## Locating the pressure at which Nd2FeCoO6 (P4/mmm) attains a given density

Using VASP 6.6.1 with PBEsol, we determine the pressure at which the density of Nd2FeCoO6 (P4/mmm) comes to 8.4 g/cm³, allowing a tolerance of 0.1 g/cm³. Runs are limited to 0, 5, 10 and 15 GPa, and no intermediate settings are available.

The initial calculation at 5 GPa yields 8.1 g/cm³.

So far the value is too low. It is known that pressure raises the density. The search therefore moves to 15 GPa, which gives 8.4 g/cm³. The result is within the tolerance of the target value, so no further runs are needed.